Search over share of Ge replaced by Si for a target lattice parameter a of KNaGeAs2 (C2)

At which share of Ge replaced by Si does the lattice parameter a of KNaGeAs2 (C2) come to 9.362 Å, within 0.010 Å? I used PBE calculations in VASP to find out. I can only run the calculation at the following settings: 0, 25, 50, 75 and 100 %.

The first run, at 75 %, gives 9.340 Å.

That is too low, and one run does not show which way to go, so I made a second run at 50 %. It gives 9.367 Å.

I accepted this value, since it lies within the tolerance, and made no further runs.

Interpolated between the runs, the value of exactly 9.362 Å lies at about 54.6 %.